The task is to determine at which thickness of a film with (100) faces the mean nearest-neighbour distance of Cu2Sb (P4/nmm) comes to 2.5129 Å within 0.0010 Å. Each run is a PBEsol calculation in GPAW. In this exercise the calculations can be carried out only at the settings 4, 5.9, 7.9 and 9.9 Å, so the answer must be chosen from among these values.

We begin at 7.9 Å and obtain 2.5208 Å. This is too high, and a single run does not tell us which way to go, so we make a second run at 5.9 Å. It gives 2.5126 Å. This is within the tolerance of the target, so the search ends here.